Calculations with r2SCAN in VASP 6.6.1 are used to find at which biaxial strain in the (0001) plane the density of GaAlN2 (R3m) comes to 4.75 g/cm³, within 0.01 g/cm³. The choice of setting is limited to -1.6, -0.8, 0, +0.8 and +1.6 %.

A first calculation at -0.8 % yields 4.80 g/cm³. The last result is too high, and stretching a crystal usually lowers its density. The next setting is 0 %. It yields 4.74 g/cm³. The target is met within the tolerance, and the search is complete.